The strain along [11-20] under uniaxial stress is varied until the calculated transverse strain of SiGe (P-6m2) comes within 0.040 % of 0.398 %. All runs use GFN1-xTB in tblite 0.8.0. The setting can take only the values -1.6, -0.8, +0.8 and +1.6 %, and no others are available for calculation.

A first calculation at −0.8 % gives a value of 0.201 %.

At this stage the result was too low. It is known that a crystal that is stretched in one direction usually shrinks across it. Accordingly, the search moved to −1.6 %, where the calculated value was 0.407 %.

This satisfies the tolerance. In total the search comprised two runs.